At which biaxial strain in the (001) plane does the density of InP (zinc blende) come to 4.575 g/cm³, within 0.007 g/cm³? I used GFN1-xTB calculations in tblite 0.8.0 to find out. Only the settings -2, -1, 0, +1 and +2 % are open to calculation here.

A first calculation at 0 % gives 4.540 g/cm³. The current value is too low. From physics, stretching a crystal usually lowers its density. The next setting is therefore -1 %, and there the value is 4.576 g/cm³. The result meets the target of 4.575 g/cm³ within the tolerance, so the search ends after two runs. From an interpolation between the runs, I estimate that exactly 4.575 g/cm³ is reached near -0.97 %.